A value of the pressure is looked for at which the volume per atom of CO2 (rutile) lies within 0.20 Å³ of 11.52 Å³. The calculations are done in Quantum ESPRESSO 7.5 with rev-vdW-DF2. For this question, the settings at which runs can be carried out are 0, 2, 4 and 8 GPa, and no others.

At 0 GPa, the first run gives 14.49 Å³.

A value that is too high has been obtained. As pressure lowers the volume per atom, the next run is made at 2 GPa. This run yields 12.46 Å³.

The value has moved towards the target, but not far enough. So the setting is moved further in the same direction, to 4 GPa, where 11.50 Å³ is obtained.

The difference from the target, 11.52 Å³, is now within the tolerance, so the search can be ended.

By interpolation between the runs, a value of exactly 11.52 Å³ is expected at about 3.96 GPa.